**Worked example: the biaxial strain in the (11-20) plane at which Zn3CdSe2S2 (R3m) reaches a given minimum direct gap**

Here the biaxial strain in the (11-20) plane is varied until the minimum direct gap of Zn3CdSe2S2 (R3m) lies within 0.020 eV of 1.055 eV. Every run uses PBEsol and the program VASP. We are restricted to the settings -1.2, 0, +1.2 and +2.4 %, since runs are possible at these and at no others.

We begin at 0 % and obtain 1.207 eV. The value is above the target. One run alone does not show the direction to move in, so we try +1.2 % next and obtain 1.068 eV. The value is now close enough to 1.055 eV, and no further runs are needed.